The share of Ga replaced by Al is adjusted until the volume per atom of Ga2O3 (C2/m) lies within 0.06 Å³ of 9.50 Å³. Each run uses AM05 as implemented in SIESTA. The calculations are available only at the following settings: 0, 25, 50, 75 and 100 %.

At 25 %, the result is 10.36 Å³.

Since the value is too high and one run gives no direction, the next run is at 0 %. It yields 10.75 Å³.

A straight line through the last two runs reaches the target at about 80 %. The nearest available setting is 75 %, which gives 9.84 Å³.

The change was in the right direction but insufficient. The search continues at 100 %, which yields 9.48 Å³.

The target was 9.50 Å³, and this result lies within the tolerance. The search therefore ends.

The setting for exactly 9.50 Å³, interpolated between the runs, is about 98.6 %.

The table below lists every run described above, in the order in which it was made.

\begin{tabular}{lr}
\hline
share replaced (\%) & volume per atom (Å³) \\
\hline
25 & 10.36 \\
0 & 10.75 \\
75 & 9.84 \\
100 & 9.48 \\
\hline
\end{tabular}